Among 9 crystals that contain caesium, we looked for a band gap of 1.886 eV, within 0.070 eV. The band gap was computed with PBE in CP2K for one candidate at a time. The structures used here had been relaxed with r2SCAN. The mean atomic mass of each candidate is known and given in the table.

| candidate | structure | mean atomic mass (u) |
|---|---|---|
| Cs2PtC2 | P-3m1 | 97 |
| CsRbSr2Cl6 | Amm2 | 61 |
| CsCu2Cl3 | Cmcm | 61 |
| Cs2Se | Fdd2 | 115 |
| CsI3 | Pnma | 128 |
| CsRb3Au4 | P4/mmm | 147 |
| CsHg4As3 | P4/mmm | 145 |
| Cs3AuS | P6_3/mmc | 126 |
| Cs2Se | Pnma | 115 |

For crystals that contain caesium, earlier results show that the band gap is mostly smaller where the mean atomic mass is higher. The search made use of this. For CsRb3Au4, the first candidate, the band gap is 0.229 eV. To raise the result, we chose Cs2Se (Fdd2), whose mean atomic mass is lower (115 u). This gives 1.862 eV. This is the crystal that was sought.